## Finding the pressure at which ZrPtGe (half-Heusler) reaches a chosen minimum direct gap

This part asks at which pressure the minimum direct gap of ZrPtGe (half-Heusler) comes to 2.11 eV, with a tolerance of 0.01 eV. To answer this, calculations were run with SCAN in VASP 6.6.1. It should be kept in mind that runs are possible only at 0, 2, 4 and 6 GPa.

The search starts at 0 GPa, where the result is 2.00 eV. Since the first result was too low and it came from the setting at the very end of the range, the search had to move in the only direction left. This led to 2 GPa, which gave 2.11 eV. This result is close enough to the target of 2.11 eV, and the search stops after two runs.